Search for a given minimum direct gap among crystals that contain sulfur

To find which of 14 crystals that contain sulfur came to a minimum direct gap of 0.496 eV, within 0.070 eV, candidates were calculated singly in the unnamed plane-wave code with r2SCAN. The calculations used structures previously relaxed with PBEsol. The mean atomic mass was already known for each candidate and is listed below.

```
candidate,structure,mean atomic mass (u)
Zn3Hg2S5,R3m,75.76
VCu3S4,P-43m,46.23
CuBiS2,Pnma,84.16
Zn5Se2S3,R3m,58.10
Zn4Se3S,R3m,66.31
Pb4Se3S,Pmmm,137.22
ZnHgSeS,R3m,94.25
Pb5TeSeS3,R3m,133.88
MgCdSeS,P3m1,61.94
Cd5TeSeS3,R3m,86.48
MgS,NiAs type,28.18
MgZn2CdS4,P3m1,49.46
Mg5Zn3S8,R3m,35.88
Zn2CdSe2S,P3m1,72.20
```

For crystals that contain sulfur, earlier results indicated that the minimum direct gap was mostly smaller where the mean atomic mass was higher. This rule guided the search. The first candidate was MgZn2CdS4, whose minimum direct gap came out as 2.255 eV. The value lay above the target, so ZnHgSeS, with a higher mean atomic mass (94.25 u), followed. It gave 0.665 eV. The result was too high, so a crystal with a higher mean atomic mass was taken next: Pb5TeSeS3, whose mean atomic mass is 133.88 u. It gave 0.605 eV. A candidate with a higher mean atomic mass was needed because the result was too high. Pb4Se3S, with 137.22 u, gave 0.459 eV. The search ended here, since this was the crystal that had been sought.